## Log: band gap of Y4Ti3SnO14 (R-3m) as a function of shear strain between [1-100] and [11-20]

I want to find the shear strain between [1-100] and [11-20] at which the band gap of Y4Ti3SnO14 (R-3m) reaches 5.24 eV, within 0.02 eV, using GLLB-SC calculations in GPAW. I used structures relaxed beforehand with r2SCAN. My runs have to be done at one of 0, +1.5, +3 and +4.5 %.

I started at +4.5 % and got 5.21 eV. My starting point was already at the end of the range, and the result there was too low. That leaves only one direction to go, so the next run was +1.5 %, which gave 5.34 eV.

I picked +3 %, between +1.5 % and +4.5 %, because the target lies between their results. It gives 5.29 eV. No setting hits the target. +3 % and +4.5 % are neighbours, and 5.24 eV lies between their results, but neither is within tolerance. The closest is +4.5 % with 5.21 eV. A straight line between the two reaches 5.24 eV at about +3.9 %.